Let's find a crystal among 11 crystals that contain zinc whose shear modulus is 45.2 GPa, within 1.0 GPa. We run UPET 0.3.1 with PET-MAD-S 1.6+D3(BJ) on one candidate at a time. The table below lists the mean nearest-neighbour distance for each candidate, taken from earlier calculations.

```
candidate    structure  mean nearest-neighbour distance (Å)
ZnS             P6_222                               2.3607
Zn2GeSnS6           R3                               2.3916
ZnCd2Cl6         P-3m1                               2.5811
ZnHgSeS            R3m                               2.4442
Zn2GaCuS4        I-42m                               2.2918
MgZn3F8           Immm                               1.9939
ZnCdAsI            R3m                               2.5170
Zn5Te3Se2          R3m                               2.5244
Zn3Te2Se         I-4m2                               2.5475
Ba7SrZn4S12         Pm                               2.6048
Zn2Cd4TeS5          C2                               2.4387
```

Among crystals that contain zinc, earlier results show that a larger mean nearest-neighbour distance mostly comes with a lower shear modulus. This guides which candidate we try next.

1. Starting with Zn3Te2Se, the shear modulus is 26.6 GPa.
2. As the result falls short of the target, Zn2GaCuS4, with a smaller mean nearest-neighbour distance of 2.2918 Å, is calculated next and gives 32.7 GPa.
3. This is below the target. The next crystal is MgZn3F8, whose mean nearest-neighbour distance of 1.9939 Å is smaller. It gives 45.1 GPa.

So this crystal is the one we wanted, and we are done.